Search among crystals that contain cadmium for a set formation energy

Which of 13 crystals that contain cadmium has a formation energy of -0.80 eV/atom, to within 0.06 eV/atom? Each candidate is calculated in turn with r2SCAN in VASP.

Each candidate's mean nearest-neighbour distance is already known from earlier work and is given in the table below.

```
candidate,mean nearest-neighbour distance (Å)
Cd4HgSe5 (P3m1),2.6613
CdCu2PbTe4 (I-42m),2.6592
CdPbSeS (I-4m2),2.7480
Ga2CdSnO6 (P-6m2),2.0154
Cd3P2 (Pn-3m),2.6847
ZnCdSn2Sb4 (I-4),2.7233
MgCd2C3N6 (C2/m),1.5011
CaCd2P2 (P-3m1),2.6964
Mg2Cd2TeS3 (Pmmm),2.7042
Na2CdSe2O6 (R-3m),1.8902
CdCu (P4/mmm),2.7398
Mg2CdSe2S (Imm2),2.5044
ZnCd5Se4S2 (R3),2.5066
```

In earlier results for crystals that contain cadmium, those with a larger mean nearest-neighbour distance have mostly had a higher formation energy. This trend, which holds for crystals that contain cadmium, is used to guide the choice.

1. The search starts with CaCd2P2, which gives -0.71 eV/atom.
2. Since this lies above the target, the next candidate is CdCu2PbTe4, with a smaller mean nearest-neighbour distance of 2.6592 Å. It gives -0.24 eV/atom.
3. Contrary to the rule of thumb, CdCu2PbTe4 takes the value further from the target. Evidently the mean nearest-neighbour distance is not the only factor. As the result is too high, the search moves to a smaller mean nearest-neighbour distance, choosing Mg2CdSe2S (2.5044 Å). This gives -1.27 eV/atom.
4. A straight line through the last two results puts the target at a mean nearest-neighbour distance of about 2.5750 Å. Of the candidates left, ZnCd5Se4S2 comes nearest (2.5066 Å), and it gives -0.78 eV/atom.

With this result the crystal sought has been found, and the search ends.